Out of 11 crystals that contain zinc, one with a mean nearest-neighbour distance of 2.68 Å is wanted, within 0.02 Å. The mean nearest-neighbour distance of each candidate is calculated separately, with PET-OMat-S in UPET.

Each candidate's mean atomic mass is already available and is shown in the table below.

| candidate | mean atomic mass (u) |
|---|---|
| MgZn2CdS4 (Cm) | 49 |
| Mg6Zn2BN (P4/mmm) | 30 |
| Sr2Zn5Ag5 (P6mm) | 87 |
| Zn2CdO3 (I-4m2) | 49 |
| ZnIn3Se3S (Pm-3m) | 85 |
| ZnAg2SiTe4 (I-4) | 102 |
| MgZnCd2Se4 (Amm2) | 79 |
| MgZnCd2Te4 (I-4) | 103 |
| ZnSiAs2 (R3m) | 61 |
| Zn3As2 (Ia-3) | 69 |
| Zn3Te2Se (Imm2) | 88 |

Among crystals that contain zinc, a higher mean atomic mass has mostly gone together with a larger mean nearest-neighbour distance in earlier results, and the search uses this to choose the next candidate.

A first calculation for ZnIn3Se3S gives a mean nearest-neighbour distance of 2.87 Å. Since the value is too high, the next choice is Zn3As2, with a lower mean atomic mass of 69 u. The result is 2.49 Å. From the last two results, a straight line reaches the target at a mean atomic mass of roughly 77 u. The remaining candidate closest to this is MgZnCd2Se4, at 79 u, and it gives 2.57 Å. After three runs, the search ends without a match. The results so far, together with the rule that guided the search, place the wanted crystal at a mean atomic mass between 79 u and 85 u. None of the remaining candidates falls in that range. The closest result was that of MgZnCd2Se4, at 2.57 Å.